Finding the pressure at which GeBiSbSe4 (I-4m2) reaches a target volume per atom

Question: at which pressure does the volume per atom of GeBiSbSe4 (I-4m2) reach 25.8 Å³, within 0.1 Å³? Calculations with r2SCAN in the unnamed plane-wave code answer it. Runs are possible only at 0, 1.5, 3, 4.5 and 6 GPa.

We start at 0 GPa and get 27.0 Å³.

Because pressure lowers the volume per atom, a value that is too high calls for a step toward 3 GPa. That run yields 25.7 Å³.

The result is close enough to the target of 25.8 Å³. The search stops here.